What strain along [0001] under uniaxial stress puts the volume per atom of AgNO3 (R3c) at 12.65 Å³? Within 0.01 Å³ is good enough. We try settings one by one with PBEsol in Quantum ESPRESSO. The choices are -2, -1, 0, +1 and +2 %. Those are the only settings we can run.

We start at 0 %. That gives 12.70 Å³.

Right now we are too high. Here is the physics: stretching a crystal usually gives it more volume. That points to −1 %. The result is 12.65 Å³. Close enough to 12.65 Å³. We can stop.